Using PBEsol in VASP 6.6.1, we went through 16 films that contain sulfur one candidate at a time, looking for one with a maximum atomic spin moment of 4.1 μB, within 0.3 μB.

Earlier calculations give the mean nearest-neighbour distance for every candidate, as summarised in the following table.

| candidate | crystal structure | film | mean nearest-neighbour distance (Å) |
|---|---|---|---|
| KGdS2(11-20) | R-3m | 4.0 Å | 2.7201 |
| EuPb2S3(001) | – | 9 Å, Pb at the surface | 2.8503 |
| CsCoCuS2(100) | I-4m2 | 5.7 Å | 2.4256 |
| Cu3SO2(101) | – | 8 Å, S at the surface | 1.9421 |
| MnS(001) | – | 12 Å, Mn at the surface | 2.4369 |
| TlNi2SO(101) | – | 7 Å, O at the surface | 2.1248 |
| Mn3Ni2S5(001) | – | 12 Å, Ni at the surface | 2.2745 |
| SmS(001) | rock salt | 5.7 Å | 2.8164 |
| Mn3Fe2S5(001) | – | 12 Å, Fe at the surface | 2.3601 |
| Mo3Si3S2O10(100) | – | 10 Å, S at the surface | 1.8627 |
| Eu2TeS(110) | P4/mmm | 6.1 Å | 2.9055 |
| La2FeS2O2(010) | C2/m | 3.9 Å | 2.1208 |
| CoS2(001) | Pa-3 | 10.8 Å | 2.1726 |
| MnS2(001) | Pa-3 | 10.9 Å | 2.2242 |
| Cr2SO3(100) | – | 9 Å, S at the surface | 1.8906 |
| MgNi4S6(0001) | R-3 | 5.3 Å | 2.2535 |

Earlier results for films that contain sulfur show that those with a larger mean nearest-neighbour distance mostly have a larger maximum atomic spin moment, and we use this to guide the choice among them. We begin with TlNi2SO(101), whose maximum atomic spin moment comes out at 0.3 μB. The result falls short of the target, which points to a larger mean nearest-neighbour distance. We therefore take KGdS2(11-20) (2.7201 Å) and obtain 6.8 μB. Following a straight line through the previous two results, the target lies at a mean nearest-neighbour distance of about 2.4728 Å. We therefore take MnS(001), whose mean nearest-neighbour distance of 2.4369 Å is closest among the rest, and obtain 4.0 μB. This is within the tolerance of the target value, so this crystal is the one we were looking for, found after three runs.